## SnSeS (P3m1): which biaxial strain in the (0001) plane gave the volume per atom we were after

The question was at which biaxial strain in the (0001) plane the volume per atom of SnSeS (P3m1) would reach 23.87 Å³, within 0.04 Å³, and we answered it with PBE+D3(BJ) calculations in VASP. Only the settings -1.5, -0.75, 0, +0.75 and +1.5 % are admissible for the calculations.

We started at +0.75 % and got 24.21 Å³. Since stretching a crystal usually gives it more volume, and our value was too high, we went to −0.75 % next. It came out at 23.85 Å³. That was within the tolerance, so we stopped there. For exactly 23.87 Å³, interpolating between the runs gave a setting of about −0.667 %.